We seek the biaxial strain in the (001) plane at which the basal-plane lattice thermal conductivity at 300 K of SiO2 (rutile) comes to 75.93 W/(m K), within 3.00 W/(m K). Each run is a calculation with PBEsol in Quantum ESPRESSO. Only the settings -2, -1, 0, +1 and +2 % can be computed.

The search starts at 0 %, where the value is 61.59 W/(m K). The value falls short of the target. To learn the direction, we try -1 %, which gives 76.35 W/(m K).

The result falls within the tolerance around the target. The search is complete after two runs. By interpolation, a value of precisely 75.93 W/(m K) corresponds to about -0.97 %.